### Setting the shear strain between [0001] and [1-100] to match a wanted mean nearest-neighbour distance for BaTiO3 (P6_3/mmc)

The question here is at which shear strain between [0001] and [1-100] the mean nearest-neighbour distance of BaTiO3 (P6_3/mmc) reaches 2.1043 Å, within 0.0020 Å. We answer it with rigid-ion Morse calculations in LAMMPS 22 Jul 2025. The settings available for a run are 0, +2.25, +4.5 and +6.75 %, and nothing in between.

To begin, we calculate at 0 %. The result is 2.1253 Å. With the first run at the end of the range already too high, every remaining candidate lies on one side. The workflow picks +4.5 % and obtains 2.1056 Å. This is within the tolerance of the target, so the search stops here.